Finding the pressure that gives ZrAg (P4/nmm) the wanted Drude plasma energy

We want the pressure at which ZrAg (P4/nmm) has a Drude plasma energy of 4.695 eV, give or take 0.020 eV. I used r2SCAN in the unnamed plane-wave code to find it. The runs are limited to 0, 3, 6, 9 and 12 GPa.

At 9 GPa, the first result is 4.779 eV. That lies above the target. A second run at 3 GPa was needed to find the direction. It gives 4.598 eV. From the last two runs, a linear estimate gives about 6.2 GPa. The closest available choice is 6 GPa. The result there is 4.693 eV. This one is within the tolerance. The search is finished.